Among 12 crystals of space group P-42m, a crystal with a density of 5.3 g/cm³ within 0.1 g/cm³ is sought. The candidates are calculated one after another with r2SCAN in GPAW.

Known values of the mean atomic mass for the candidates are collected in the following table.

<table>
<tr><th>candidate</th><th>mean atomic mass (u)</th></tr>
<tr><td>ZnIn2S4</td><td>60.5</td></tr>
<tr><td>ZnIn2Se4</td><td>87.3</td></tr>
<tr><td>AlGa2InAs4</td><td>72.6</td></tr>
<tr><td>Cu2HgI4</td><td>119.3</td></tr>
<tr><td>Na2HgI4</td><td>107.7</td></tr>
<tr><td>Hg4Te2SeS</td><td>146.1</td></tr>
<tr><td>AlGa2InSb4</td><td>96.0</td></tr>
<tr><td>YAl2GaN4</td><td>33.6</td></tr>
<tr><td>Zr3HfO8</td><td>48.3</td></tr>
<tr><td>Al2GaInN4</td><td>36.8</td></tr>
<tr><td>Si2Ge5Sn</td><td>67.3</td></tr>
<tr><td>ScAl2GaN4</td><td>28.1</td></tr>
</table>

The choice of candidates was guided by earlier results for crystals of space group P-42m, according to which those with a higher mean atomic mass mostly show a higher density.

The first candidate is Si2Ge5Sn, for which a density of 4.8 g/cm³ is obtained. To raise the result, a crystal with a higher mean atomic mass is selected: ZnIn2Se4 (87.3 u). Its calculation yields 5.3 g/cm³. The target of 5.3 g/cm³ is reached within the tolerance, and the search was completed after two runs with this crystal.